Question: which of the 9 crystals of space group I4_1/a reaches a minimum optical phonon frequency of 26.34 cm⁻¹, within 3.00 cm⁻¹? It is answered by calculating one candidate at a time with PET-OMAD-S in UPET.

Given data: the mean nearest-neighbour distance of every candidate, taken from earlier calculations.

| candidate | mean nearest-neighbour distance (Å) |
|---|---|
| NiAu2O4 | 1.91 |
| InAsO4 | 1.82 |
| CaMoS4 | 2.31 |
| BaMoO4 | 1.93 |
| HfSiO4 | 1.74 |
| WPbSe4 | 2.45 |
| NaIO4 | 1.95 |
| SrMoO4 | 1.91 |
| CaMoO4 | 1.89 |

Since earlier results for crystals of space group I4_1/a mostly pair a larger mean nearest-neighbour distance with a lower minimum optical phonon frequency, this trend directs the search.

First comes HfSiO4. Its minimum optical phonon frequency is 146.33 cm⁻¹. Above the target: a larger mean nearest-neighbour distance is needed, and WPbSe4, at 2.45 Å, gives 26.11 cm⁻¹. That matches the target of 26.34 cm⁻¹, and the search stops after two runs.